It is to be determined at which thickness of a film with (100) faces the minimum direct gap of Al2O3 (C2/m) reaches 4.502 eV, within 0.010 eV. This is answered by calculations with PBE+D3(BJ) in VASP 6.6.1. These calculations were performed on structures that had already been relaxed at the LDA level. No setting other than 5.7, 11.4, 17 and 22.7 Å can be used in a run.

At 11.4 Å, a value of 4.703 eV is obtained in the first run. The result is too high, and one run does not show which way the setting should be changed. A second run is therefore made at 17 Å, giving 4.750 eV. The direction of the last step was incorrect. A run in the opposite direction, at 5.7 Å, gives 4.502 eV. With this result inside the tolerance, the search is complete after three runs.